# Finding a crystal with a given band gap among crystals that contain sulfur

It was to be found which of 12 crystals that contain sulfur reaches a band gap of 2.735 eV, within 0.080 eV. For this, the candidates were calculated one at a time with GLLB-SC, using GPAW 26.7.0. The crystal structures had been relaxed with PBE before these calculations were made. Below, each candidate is given with its mean atomic mass, which was known in advance.

| candidate | mean atomic mass (u) |
|---|---|
| Pb2SeS (Pmm2) | 131 |
| Zn5Hg3S8 (P3m1) | 74 |
| Ge4SnTe4S (Cm) | 95 |
| MgCdTeS (R3m) | 74 |
| Zn3Se2S (P3m1) | 64 |
| Ga4Se3S3 (P1) | 61 |
| Zn2SeS (P6_3mc) | 60 |
| SnPbTeS (R3m) | 121 |
| Hf3PtS8 (R-3m) | 82 |
| BiSbS3 (Cc) | 85 |
| Zn3SO2 (Cmc2_1) | 43 |
| Ga2HgS4 (I-4) | 67 |

For crystals that contain sulfur, a higher mean atomic mass has been found in earlier results to go mostly with a smaller band gap. The choice was guided by this.

1. The first calculation was done for MgCdTeS and gave a band gap of 2.022 eV.
2. Too low a result was obtained, and the next candidate, Zn3SO2, was picked for its lower mean atomic mass of 43 u. Its result is 2.737 eV.

This crystal is therefore the one that was looked for, and the search was ended there.